# Screening crystals of two elements for a target density of states near the Fermi level

Which of 10 crystals of two elements has a density of states near the Fermi level of 0.61 states/eV per atom? A deviation of up to 0.03 states/eV per atom is accepted. The density of states near the Fermi level is computed with RPBE+SOC in Elk 10.4.9, for one crystal after another. Structure relaxation was done in a separate step with PBE. The table below gives the known mean atomic mass of each candidate.

| candidate | mean atomic mass (u) |
|---|---|
| Fe3Si (Fm-3m) | 49 |
| InPt3 (Cu3Au type) | 175 |
| FePt (CsCl type) | 125 |
| GaPt3 (Cu3Au type) | 164 |
| Mo3Si (Fm-3m) | 79 |
| Pt3Sn (Cu3Au type) | 176 |
| CdPt3 (Cu3Au type) | 174 |
| FeNi (CsCl type) | 57 |
| AlPt3 (Cu3Au type) | 153 |
| Ru3Si (Fm-3m) | 83 |

Earlier results cover crystals of two elements. They show that a higher mean atomic mass mostly comes with a lower density of states near the Fermi level. The workflow uses this to pick candidates. The search begins with Pt3Sn, which gives a density of states near the Fermi level of 0.29 states/eV per atom. The value is too low. FePt is calculated next, because its mean atomic mass of 125 u is lower. The result is 1.33 states/eV per atom. Fitting a straight line to the last two results gives a mean atomic mass of about 160 u. Of the candidates left, GaPt3 is closest, with 164 u. It yields 0.63 states/eV per atom. This is the crystal the search was looking for. It was found after three runs.